Our question concerns TiMoS4 (P-6m2): for which pressure is its mean nearest-neighbour distance equal to 2.3925 Å, within a tolerance of 0.0010 Å? We answer it by calculation, using GPAW with PBE+D3(BJ). The calculations can be carried out only at the following settings: 0, 2, 4 and 6 GPa.

The first run, at 0 GPa, gives 2.4097 Å. Our result is too high, and we use what is known to decide the next step. As pressure usually brings the atoms closer together, the appropriate setting is 4 GPa. With it we obtain 2.3924 Å. This lies within the tolerance, and we stop the search at this point.